This section searches 12 crystals of three elements for a crystal with a volume per atom of 11.821 Å³, to within 0.600 Å³. Each candidate in turn is calculated in VASP with PBEsol.

The table below lists the mean atomic mass of each candidate, which is already known.

| candidate | mean atomic mass (u) |
|---|---|
| Sr3SiO (Imma) | 61.4 |
| TiFePd6 (P4/mmm) | 92.8 |
| MgCo2Si (Heusler) | 42.6 |
| In8Sb7As (R3) | 115.4 |
| LuW6Sn6 (P6/mmm) | 153.1 |
| Hf4Ta3C7 (C2/m) | 95.8 |
| Ga2BiAs (R3m) | 105.8 |
| InCo4Bi (P-6m2) | 93.3 |
| ZnCd2O3 (P-3m1) | 56.4 |
| CrFeNi2 (Pmmm) | 56.3 |
| Cu2BrN (P-4m2) | 55.3 |
| Zn3CdO4 (Pmm2) | 46.6 |

Earlier results for crystals of three elements show that those with a higher mean atomic mass mostly have a larger volume per atom. This trend guides the choice of candidates.

1. Calculated first, CrFeNi2 has a volume per atom of 10.745 Å³.
2. Since the value falls short of the target, the search moves to ZnCd2O3, whose mean atomic mass of 56.4 u is higher. Its result is 11.895 Å³.

This crystal is the one sought, and the search ends after two runs.